**A search of crystals of space group P4mm for a given effective electron mass**

We look for an effective electron mass of 0.129 mₑ, within 0.020 mₑ, among 11 crystals of space group P4mm. Each candidate gets its own PBEsol calculation in VASP 6.6.1. Earlier calculations give the minimum direct gap for each candidate. The values are listed below.

```
candidate   minimum direct gap (eV)
K3TaNb2O9                     2.327
CsInBrCl                      2.747
CsRbICl                       4.101
CsNa2CuS2                     0.588
MgSnO3                        1.360
Ca2ZrTiO6                     3.033
CsNa2CuSe2                    0.446
SrZrO3                        3.618
CsNa2CuTe2                    0.498
Mg2ZnCdO4                     2.090
BaCa2AsP                      1.812
```

We rely on a trend seen in crystals of space group P4mm. There, the effective electron mass is mostly larger when the minimum direct gap is larger. The trend applies only to crystals of space group P4mm.

The first candidate is SrZrO3. Its effective electron mass comes out at 0.578 mₑ. Above target. We move to a smaller minimum direct gap and calculate CsNa2CuS2, at 0.588 eV. This gives 0.210 mₑ. Too high. Next comes CsNa2CuSe2, whose minimum direct gap is smaller at 0.446 eV. Its result is 0.142 mₑ. Its result lies within the tolerance of the target value, 0.129 mₑ. This crystal is the one sought.